**A worked search: the band gap of crystals of space group F-43m**

Which of 13 crystals of space group F-43m had a band gap of 1.14 eV, within 0.10 eV? To find out, we calculated the band gap of one candidate at a time, using revTPSS in VASP 6.6.1. All structures had been relaxed with PBE before we ran the calculations described here. Before starting, we collected the known mean atomic mass of each candidate in a table.

```
candidate	mean atomic mass (u)
TiCo4W	77.91
BaSrHfTiO6	54.73
K2ZrZnO4	37.35
TiNbAlRu	67.21
LiMgInNi	51.19
ZnAl4CdO8	29.55
CsRbKScH6	30.85
SrCaHfAlO6	42.92
Al4CdSnO8	33.36
RbLaMgMoO6	44.06
K2ZrZnSe4	68.84
TiTaRu4	105.52
SrCaNbFeO6	37.24
```

We used a trend seen in earlier results for crystals of space group F-43m: those with a higher mean atomic mass mostly had a smaller band gap. This guided which candidate we picked.

The search started with SrCaNbFeO6. The calculation gave 0.00 eV. The result was below the target. We therefore picked ZnAl4CdO8, with a lower mean atomic mass of 29.55 u, and got 3.07 eV. A straight line through the last two results gave about 34.38 u for the mean atomic mass we needed. The closest candidate still available was Al4CdSnO8, at 33.36 u, and it gave 1.10 eV. This crystal met the target of 1.14 eV within the tolerance, so we stopped.